The question in this section is which of 9 crystals that contain manganese has a Fermi velocity of 2.943 ×10⁵ m/s, to within 0.040 ×10⁵ m/s. The Fermi velocity was calculated one candidate at a time with PBEsol in GPAW.

The mean atomic mass was already available for all the candidates and is listed below.

| candidate | structure | mean atomic mass (u) |
|---|---|---|
| LaMnSi2 | P4/mmm | 62.50 |
| MnNiPt | P3m1 | 102.90 |
| MnCo2 | P-3m1 | 57.60 |
| Mn2NiPt | P4/mmm | 90.91 |
| MnCoNi | P3m1 | 57.52 |
| Mn2TeO | P-4m2 | 63.37 |
| MnFePdPt | P4mm | 103.07 |
| Mn2NiPt | Pmmm | 90.91 |
| Mn2TeSe | P-6m2 | 79.11 |

Among crystals that contain manganese, previous results show that the Fermi velocity is mostly higher where the mean atomic mass is higher, so the choice was guided by the mean atomic mass.

The first candidate is Mn2NiPt (Pmmm), and its Fermi velocity comes out as 3.931 ×10⁵ m/s.

The value is above the target, so the next candidate has a lower mean atomic mass. This is MnCo2 (57.60 u), which gives 2.876 ×10⁵ m/s.

The result falls short of the target, so LaMnSi2 was chosen for its higher mean atomic mass (62.50 u). It gives 2.968 ×10⁵ m/s.

The result is within the tolerance of the target, which means this is the crystal being looked for. The search took three runs.